**Finding the biaxial strain in the (001) plane at which SrW2O6 (C2/m) reaches a target density**

At which biaxial strain in the (001) plane does the density of SrW2O6 (C2/m) reach 7.30 g/cm³, within 0.01 g/cm³? This section answers the question with r2SCAN calculations in the unnamed code. Calculations are available only at -1.5, -1, -0.5 and 0 %.

The first run, at 0 %, gives 7.26 g/cm³. It is known that stretching a crystal usually lowers its density. Given a result that is too low, the search continued with -0.5 %, which gave 7.30 g/cm³. This lies within the tolerance, and the search ends after two runs.